At which pressure does the transverse speed of sound of CdTe (zinc blende) reach 1.49 km/s, within 0.01 km/s? Calculations with PBEsol in Quantum ESPRESSO 7.5 answer this. Runs are possible only at 0, 1.5, 3 and 6 GPa.

A run at 0 GPa comes first. It gives 1.55 km/s.
The first run sat at the edge of the available settings. Its value came out too high. All remaining candidates lie on one side, and 1.5 GPa is next. It yields 1.49 km/s.
The tolerance is met, so the search ends. It took two runs in total.